Using PBE in VASP, the ionisation energy is calculated for one candidate after another, in order to find which of 11 films with (010) faces that contain sulfur reaches 5.09 eV within 0.07 eV. The mean nearest-neighbour distance of each candidate is known from earlier calculations and is listed below.

| candidate | crystal structure | film | mean nearest-neighbour distance (Å) |
|---|---|---|---|
| HfTiS4(010) | Pc | 12.4 Å | 2.397 |
| SnPb2SeS2(010) | Cm | 8.5 Å | 2.735 |
| MgMnS2(010) | Cm | 7.3 Å | 2.402 |
| GaCuSeS(010) | Cc | 7.8 Å | 2.293 |
| ZnCd2SeS2(010) | Imm2 | 4.1 Å | 2.410 |
| Zn3Be3Se2S4(010) | Cm | 5.6 Å | 2.136 |
| Na2LaLuS4(010) | C2/m | 6.1 Å | 2.699 |
| Pb6SeS5(010) | C2/m | 19.2 Å | 2.873 |
| Zn2SeS(010) | Pmc2_1 | 6.8 Å | 2.368 |
| SnS(010) | Pnma | 4.0 Å | 2.560 |
| BaSnS2(010) | P2_1/c | 6.2 Å | 2.704 |

Among films with (010) faces that contain sulfur, the ionisation energy has in earlier results mostly fallen as the mean nearest-neighbour distance rises, and the search is guided accordingly.

Starting with BaSnS2(010), the calculated ionisation energy is 3.94 eV. As the value falls short of the target, the next candidate should have a smaller mean nearest-neighbour distance. This is Zn2SeS(010), at 2.368 Å, which gives 5.67 eV. The last two results suggest, by a linear estimate, a mean nearest-neighbour distance of about 2.481 Å. ZnCd2SeS2(010) is closest among those left, at 2.410 Å. It yields 5.56 eV. Since the value is too high, a candidate with a larger mean nearest-neighbour distance is chosen, namely SnS(010) (2.560 Å). The calculation gives 5.07 eV. The search is thus complete: this crystal meets the requirement within the tolerance.